The task is to find which of 14 crystals of space group Pm has a Young's modulus of 62.0 GPa, within 8.0 GPa. The Young's modulus is calculated for one candidate at a time with PET-OMat-S in UPET. The following table gives the mean nearest-neighbour distance for each candidate, as obtained in earlier calculations.

| candidate | mean nearest-neighbour distance (Å) |
|---|---|
| MnCoNi2B4 | 1.958 |
| Ni4PtGe3 | 2.380 |
| ZrCu2PbS4 | 2.395 |
| Zr4Pd3PtSi2Ge2 | 2.610 |
| Pt5IrSi5Ge | 2.445 |
| Al2Ga3In3As8 | 2.519 |
| GaIn2TlSb4 | 2.796 |
| Si5Ge3PbC3 | 2.090 |
| Ti4Pt3RuSi8 | 2.469 |
| Zr2Hf4TiIrSi8 | 2.556 |
| CoNi2PdB4 | 1.964 |
| Ni3Au3Sn2 | 2.645 |
| Ta5Nb3C2N2 | 2.182 |
| Al2Ga4Sb3P3 | 2.459 |

Among crystals of space group Pm, a larger mean nearest-neighbour distance has mostly gone with a lower Young's modulus in earlier results, and the search uses this to choose the next candidate. The first candidate is Ti4Pt3RuSi8, and its Young's modulus comes out as 115.8 GPa. The target lies below this result, so the search continues with Zr4Pd3PtSi2Ge2, which has a larger mean nearest-neighbour distance of 2.610 Å. It yields 199.0 GPa. Against the rule of thumb, Zr4Pd3PtSi2Ge2 takes us further from the target. Clearly other factors matter besides the mean nearest-neighbour distance, so the search continues. Since the value is too high, we pick GaIn2TlSb4, whose mean nearest-neighbour distance is larger at 2.796 Å. The calculation gives 45.5 GPa. Too low, so we choose a smaller mean nearest-neighbour distance. The next candidate is Ni3Au3Sn2 (2.645 Å), which gives 65.6 GPa. Since this matches 62.0 GPa within the tolerance, the search ends with this crystal.